## Formation energy among crystals that contain molybdenum

Among 10 crystals that contain molybdenum, one is sought whose formation energy equals -0.745 eV/atom to within 0.020 eV/atom. Candidates are calculated in turn with r2SCAN+D3(BJ), using VASP. Previous calculations have established the volume per atom of all candidates. The values are collected in the table that follows.

```
candidate         volume per atom (Å³)
TaMoSe2S2 (P3m1)                19.961
ReMo3S8 (Imm2)                  17.816
W3MoTe2S6 (Pm)                  19.994
WMo2Te3Se3 (Cm)                 22.808
W3MoTe2Se5S (Pm)                21.526
W2Mo2Se7S (P3m1)                20.160
TaW2MoS8 (Pmm2)                 18.252
WMo3Se2S6 (Imm2)                18.554
Ti2WMoS8 (Pm)                   18.334
TaMoSe4 (Cm)                    21.125
```

Within crystals that contain molybdenum, earlier calculations show that a higher formation energy mostly accompanies a larger volume per atom. Candidates are chosen with this in mind. The first candidate is Ti2WMoS8, for which the formation energy comes out as -1.200 eV/atom. A larger volume per atom is called for, as the last value was too low. For W3MoTe2Se5S, with a volume per atom of 21.526 Å³, the calculation gives -0.540 eV/atom. The last two results, joined by a straight line, suggest a volume per atom of about 20.535 Å³. Among the candidates not yet calculated, W2Mo2Se7S (20.160 Å³) is closest. It gives -0.724 eV/atom. According to a linear estimate, a volume per atom of approximately 20.004 Å³ should meet the target. The nearest of the remaining crystals is W3MoTe2S6, whose volume per atom is 19.994 Å³, and the calculation gives -0.752 eV/atom. Its value lies within the tolerance, and this crystal is accordingly the one that was sought. The search required four runs.